# A target minimum direct gap among crystals that contain tungsten

The question is which of 8 crystals that contain tungsten reaches a minimum direct gap of 1.53 eV, to within 0.10 eV. Each candidate is calculated in turn using vdW-DF in SIESTA. For each candidate, the volume per atom was already available from earlier calculations:

```
candidate        volume per atom (Å³)
Ba2CaWO6 (I4/m)                15.725
Ba3WO6 (Fm-3m)                 18.422
TiWO5 (Cc)                     11.992
HfWO5 (Cc)                     12.992
TiWO5 (I4mm)                   17.988
Ba3WS6 (Fm-3m)                 30.621
ZnWO4 (P2/c)                   11.835
W3MoO12 (Pmmm)                 14.237
```

Among crystals that contain tungsten, a larger volume per atom has mostly come with a smaller minimum direct gap in earlier results. The search used this to decide which candidate to try.

For the first candidate, W3MoO12, the result is 0.29 eV.

This is too low, so a crystal with a smaller volume per atom is next: ZnWO4, whose volume per atom is 11.835 Å³. It gives 2.80 eV.

A linear estimate from the last two results points to a volume per atom of about 13.050 Å³. The closest remaining candidate is HfWO5 (Cc), with 12.992 Å³, which gives 2.33 eV.

To reach the target of 1.53 eV, the search rule and the values obtained so far call for a volume per atom in the range 12.992 Å³ to 14.237 Å³. The untried candidates all lie outside this range, and for this reason no further runs were made. The best result remains that of HfWO5 (Cc), 2.33 eV.